Which share of As replaced by P brings the density of InAs (zinc blende) to 5.22 g/cm³, within 0.03 g/cm³? Calculations with PBE, carried out in VASP 6.6.1, settle this. The available runs are limited to 0, 25, 50, 75 and 100 %.

The search starts at 75 %, where the value is 4.79 g/cm³. The result lies below the target. A single run cannot reveal the trend, so the next run is at 50 %. The value there is 4.97 g/cm³.

By a linear estimate, the target lies at about 15 %. The closest setting we can use is 25 %, which gives 5.15 g/cm³. The target is still ahead. The next setting, 0 %, gives 5.31 g/cm³. Between the neighbouring settings 0 % and 25 %, the result passes the target of 5.22 g/cm³. Neither setting comes within the tolerance. The closest value belongs to 25 % and is 5.15 g/cm³. An estimate by straight-line interpolation gives about 14 % for the target.

For reference, the next table records every run in this section. The rows follow the order in which the runs were made.

| share replaced (%) | density (g/cm³) |
|---|---|
| 75 | 4.79 |
| 50 | 4.97 |
| 25 | 5.15 |
| 0 | 5.31 |